The aim is to find the biaxial strain in the (0001) plane at which the in-plane stress of Ti6GaAs (P-6m2) reaches 2.647 GPa, to within 0.300 GPa. This is answered with SevenNet-l3i5 calculations in SevenNet 0.13.0. The set of permitted settings is limited to -2, -1, +1 and +2 %, and any run must use one of these.

A first calculation at -2 % returns -4.141 GPa.

It is known that more stretching needs more tensile stress. With the present value too low, the search therefore moves to -1 %, which returns -1.819 GPa.

Fitting a straight line to the last two results puts the target at roughly +0.9 %. The closest setting that can be used is +1 %, and it gives 1.490 GPa.

On a linear estimate from the two most recent runs, the target lies near +1.7 %. A run at +2 %, the nearest available setting, gives 2.800 GPa.

The result is within tolerance, which concludes the search.

For reference, the runs are summarised below in the sequence in which they were made.

| strain (%) | in-plane stress (GPa) |
|---|---|
| -2 | -4.141 |
| -1 | -1.819 |
| 1 | 1.490 |
| 2 | 2.800 |